Selecting one of the crystals that contain nitrogen by its band gap

The band gap of 11 crystals that contain nitrogen is not yet known. One with 3.3 eV, within 0.2 eV, is wanted. They are calculated one at a time with G0W0@PBE in VASP 6.6.1. The geometries come from an earlier relaxation with PBE.

The candidates and their known mean atomic mass are as follows:

```
candidate    structure  mean atomic mass (u)
ScAl3N4          Pm-3m                    23
BaSrZn2N2F2       P4mm                    53
Ga4P3N           P-4m2                    48
YAl2InN4            Pm                    39
YAlN2            P-6m2                    36
ZrSiN2O             Cc                    33
InBN2             R-3m                    38
RbMgScN2         P-4m2                    37
TiSiN2O             Cc                    24
AlN           wurtzite                    20
NbNO            I4_1md                    41
```

Earlier results for crystals that contain nitrogen show that a higher mean atomic mass mostly goes with a smaller band gap. This guides the choice among the candidates.

The first candidate is YAlN2. Its band gap comes out at 1.0 eV. Since this falls short of the target, the search moves to a lower mean atomic mass. AlN has 20 u and gives 5.6 eV. The result lies above the target. Next is ZrSiN2O, with a higher mean atomic mass of 33 u. It gives 5.0 eV. The search ends without a match. The results so far and the rule behind the search put the wanted mean atomic mass between 33 u and 36 u. No untried candidate falls in that range. The closest result was for ZrSiN2O, at 5.0 eV.